### Dependence of the minimum optical phonon frequency of ScB2 (P6/mmm) on biaxial strain in the (10-10) plane

At which biaxial strain in the (10-10) plane does the minimum optical phonon frequency of ScB2 (P6/mmm) reach 416.36 cm⁻¹, within 2.00 cm⁻¹? PBEsol calculations in the unnamed code are used to find out. Runs are available only at -1.6, -0.8, 0, +0.8 and +1.6 %.

Run 1 at 0 %: 427.64 cm⁻¹.

This is too high, and one run does not show which way to go, so a second run is made at +1.6 %. It gives 404.33 cm⁻¹.

From the last two runs, a straight line places the target at roughly +0.77 %, so the nearest available setting, +0.8 %, is run next and gives 415.93 cm⁻¹.

The value falls inside the tolerance, and the search ends here.